Screening films that contain indium for a given band gap

This brief looks among 9 films that contain indium for one with a band gap of 0.22 eV, with a tolerance of 0.05 eV. Runs use PBEsol in VASP, one candidate at a time. Earlier calculations supply the following mean nearest-neighbour distances for the candidates.

| candidate | crystal structure | film | mean nearest-neighbour distance (Å) |
|---|---|---|---|
| Al8In2O15(0001) | – | 11 Å, In at the surface | 1.84 |
| Ga2In2SbAsP2(11-20) | – | 8 Å, Sb at the surface | 2.44 |
| La2InNi2(100) | P4/mbm | 7.5 Å | 2.58 |
| InAuSb2(11-20) | P3m1 | 6.4 Å | 2.68 |
| InAgO2(10-10) | R-3m | 3.8 Å | 2.05 |
| In3Sb2As(11-20) | P-3m1 | 6.2 Å | 2.87 |
| InAg2Au(11-20) | P3m1 | 9.0 Å | 2.78 |
| AlIn2Sb2P(11-20) | P3m1 | 8.7 Å | 2.60 |
| InCuO2(11-20) | R-3m | 8.3 Å | 1.90 |

For films that contain indium, earlier results show mean nearest-neighbour distance and band gap mostly moving in opposite directions: a larger mean nearest-neighbour distance usually means a smaller band gap. I pick candidates accordingly.

First, Al8In2O15(0001): 2.10 eV.

The result is above the target. Next is InAg2Au(11-20), whose mean nearest-neighbour distance is larger at 2.78 Å. It gives 0.00 eV.

A straight line through the last two results puts the target at a mean nearest-neighbour distance of about 2.68 Å. Of those left, InAuSb2(11-20) comes nearest (2.68 Å), and it gives 0.20 eV.

The result is close enough to 0.22 eV. I take this crystal as the answer.